**On the pressure required for a given lattice parameter a of TaS2 (P6_3/mmc)**

The aim is to find the pressure at which the lattice parameter a of TaS2 (P6_3/mmc) equals 3.273 Å, within a tolerance of 0.003 Å. The calculations use PBE+D3(BJ) in the unnamed code. The set of settings at which calculations were possible is limited to 0, 1.5, 3 and 6 GPa.

Calculated at 0 GPa, the value is 3.301 Å. The search has so far produced a value that is too high. As pressure usually shortens the lattice parameters, the next run is made at 1.5 GPa, which returns 3.286 Å. Drawing a straight line through the two most recent results suggests about 2.8 GPa. The run is therefore made at 3 GPa, the nearest available setting, and yields 3.272 Å. The target is thus reached within the tolerance, and the search ends here.